We search 11 crystals that contain aluminium for a minimum direct gap of 3.4 eV, within 0.1 eV, and calculate the minimum direct gap for one candidate at a time with PBEsol in VASP 6.6.1.

Each candidate's mean nearest-neighbour distance is known from earlier calculations. The values are as follows.

| candidate | mean nearest-neighbour distance (Å) |
|---|---|
| Al3Ga2Sb4As (R3m) | 2.595 |
| AlGa2SbAs2 (Cm) | 2.483 |
| ZrZnAl2N4 (Pm) | 1.924 |
| Al2GaN3 (I4/mmm) | 2.027 |
| Y3AlN4 (R-3m) | 2.319 |
| Al3Ga2BN6 (P31m) | 1.771 |
| ScAl2In2N5 (I-4m2) | 2.008 |
| AlIn2Sb3 (Cm) | 2.731 |
| AlCuTeS (I2_12_12_1) | 2.373 |
| AlGaInSb3 (Pmm2) | 2.692 |
| Al4InSb5 (Cm) | 2.681 |

The choice follows a trend from earlier results. In crystals that contain aluminium, the minimum direct gap is mostly smaller when the mean nearest-neighbour distance is larger.

We begin the search with ScAl2In2N5. Its minimum direct gap comes out as 1.2 eV. This is below the target, so we pick a crystal with a smaller mean nearest-neighbour distance next: Al3Ga2BN6, with a mean nearest-neighbour distance of 1.771 Å. It gives 3.4 eV. This matches 3.4 eV within the tolerance, so the search ends here after two runs.